Using PET-OMat-S in UPET, we look for the strain along [0001] under uniaxial stress that brings the transverse strain of GaInN2 (R3m) to 0.23 %, within 0.02 %. Only the settings -1, -0.5, +0.5 and +1 % are available for runs.

The search begins with a run at −0.5 %, giving 0.12 %. As a crystal that is stretched in one direction usually shrinks across it, and the result so far is too low, −1 % is tried next. It yields 0.23 %. This meets the target of 0.23 % within the tolerance, so no further runs are needed.